# Searching crystals of three elements for a given shear modulus

Among 14 crystals of three elements I want to find one with a shear modulus of 19.88 GPa, within 3.00 GPa. The shear modulus is computed with PBE in GPAW 26.7.0 for one candidate after another.

Here is the mean nearest-neighbour distance of each candidate, as found in earlier calculations.

```
candidate         structure  mean nearest-neighbour distance (Å)
Na4BrCl3              Pm-3m                                 2.89
NbSiC2                P-4m2                                 1.98
SnPbO3     cubic perovskite                                 2.23
KCdF3      cubic perovskite                                 2.41
Mg2PbO4              spinel                                 2.10
YHF2                 P4/mmm                                 2.15
Al3InAs4              P-43m                                 2.51
AlInTe3            P6_3/mmc                                 2.81
SrNbO3     cubic perovskite                                 2.20
CdPbTe2                R-3m                                 3.12
Ca2SeS               P4/mmm                                 2.92
Cs2SnBr6              Fm-3m                                 2.95
AlNiCu2                P2/m                                 2.52
In2SeS               Pmn2_1                                 2.58
```

For crystals of three elements, I know from earlier results that the shear modulus mostly falls as the mean nearest-neighbour distance rises. Where I need a lower shear modulus, I pick a candidate whose mean nearest-neighbour distance is larger.

I start with Cs2SnBr6, whose shear modulus comes out at 4.04 GPa. Too low, then. I move to In2SeS, whose mean nearest-neighbour distance is smaller at 2.58 Å, and get 14.72 GPa. Drawing a straight line through the two latest points, I expect the target at a mean nearest-neighbour distance of about 2.40 Å. I take KCdF3, at 2.41 Å, the nearest one left, and obtain 20.79 GPa. That meets the target 19.88 GPa within the tolerance, so the search ends with this crystal.